### Finding the pressure at which LiInO (P4/mmm) reaches a target change in volume per atom

Which pressure gives LiInO (P4/mmm) a change in volume per atom of −3.5 %? We accept results within 0.4 %. The calculations use GPAW with PW91. The available settings are 2.5, 5, 7.5 and 10 GPa. Runs at any other setting are not possible.

The first run, at 7.5 GPa, gives −8.9 %. We are below the target. To find the direction, we also run at 5 GPa. This gives −6.4 %. A linear estimate puts the target at about 2.1 GPa. We choose the nearest setting, 2.5 GPa. The run gives −3.5 %. It is within the tolerance. So three runs were enough to reach the target.